Here we search among 9 crystals that contain strontium for a crystal with a volume per atom of 14.488 Å³, give or take 0.500 Å³. Each candidate is calculated separately with PBE in VASP. The table below gives the mean atomic mass of each candidate, a value we already know before the search begins.

```
candidate           mean atomic mass (u)
SrBIF4 (F-43m)                      43.0
Sr2LaBiO6 (P4/mmm)                  61.9
Sr2NiGe3 (Pnnm)                     75.3
SrTi2PbO6 (I-42m)                   48.7
Sr2ZrRuO6 (Pmm2)                    46.4
Sr5Ca3 (I4/mmm)                     69.8
BaSrMg4As4 (P-3m1)                  62.2
BaSrRu2O6 (Amm2)                    52.3
Sr2WO5 (Pnma)                       54.9
```

A helpful pattern comes from earlier results for crystals that contain strontium: when the mean atomic mass is higher, the volume per atom is mostly larger too. We use this to decide where to look. The first candidate is BaSrRu2O6, and the calculation gives a volume per atom of 12.950 Å³. That falls short of the target, so we move to a higher mean atomic mass and calculate Sr2LaBiO6 (61.9 u). The result is 17.574 Å³. From a linear estimate based on the last two results, the target lies at a mean atomic mass of about 55.5 u. Among those left, Sr2WO5 is nearest (54.9 u) and gives 14.178 Å³. Sr2WO5 meets the target with 14.178 Å³, so the search ends after three runs.